The question is which biaxial strain in the (001) plane brings the density of Ti2Si2SN4O (Cm) to 3.188 g/cm³ within 0.004 g/cm³. I calculate this with PBE in VASP. Runs were possible only at -1.5, -1, -0.5 and 0 %, so the answer is limited to these settings.

My first run is at 0 % and yields 3.158 g/cm³. So far the result is too low, and stretching a crystal usually lowers its density. I therefore tried -1 % next and got 3.216 g/cm³. A linear estimate from the last two runs puts the target near -0.52 %, so I run at -0.5 %, the closest available setting. It gives 3.186 g/cm³. With this, the search is done. The result is within the tolerance, and it took three runs.